### Searching crystals of four elements for a given formation energy

We have 12 crystals of four elements, and we want the one whose formation energy comes to −2.6336 eV/atom, give or take 0.1000 eV/atom. Each candidate gets its own SevenNet-l3i5 calculation in SevenNet. Earlier calculations give us the volume per atom of every candidate, as listed here:

```json
[
  {"candidate": "Ca3Al2GaSb", "structure": "Imm2", "volume per atom (Å³)": 27.06},
  {"candidate": "Ta2Al8NiCu", "structure": "P4/mmm", "volume per atom (Å³)": 18.39},
  {"candidate": "Zn2Cd2TeSe3", "structure": "Pmm2", "volume per atom (Å³)": 28.08},
  {"candidate": "Ag3Bi2SbS6", "structure": "P-3m1", "volume per atom (Å³)": 22.28},
  {"candidate": "GaBiTeO6", "structure": "P312", "volume per atom (Å³)": 13.27},
  {"candidate": "La2HSe2F", "structure": "P-6m2", "volume per atom (Å³)": 20.64},
  {"candidate": "AlGaIn3As5", "structure": "Cm", "volume per atom (Å³)": 27.19},
  {"candidate": "GdFeCoGe2", "structure": "I-4m2", "volume per atom (Å³)": 16.22},
  {"candidate": "Tl2CuPb2O6", "structure": "I4/mmm", "volume per atom (Å³)": 15.50},
  {"candidate": "BaTi2SnO6", "structure": "P4/mmm", "volume per atom (Å³)": 12.78},
  {"candidate": "Mg4ScNbO8", "structure": "I-4", "volume per atom (Å³)": 13.89},
  {"candidate": "Ag3Bi2SbTe6", "structure": "P-3m1", "volume per atom (Å³)": 29.60}
]
```

Earlier results for crystals of four elements show that those with a larger volume per atom mostly have a higher formation energy, and we use this to guide the choice. Our first choice is Ta2Al8NiCu, and we get −0.1423 eV/atom. The result exceeds the target. The next choice, BaTi2SnO6, has a smaller volume per atom of 12.78 Å³ and gives −2.6311 eV/atom. This is the one, so we stop the search here.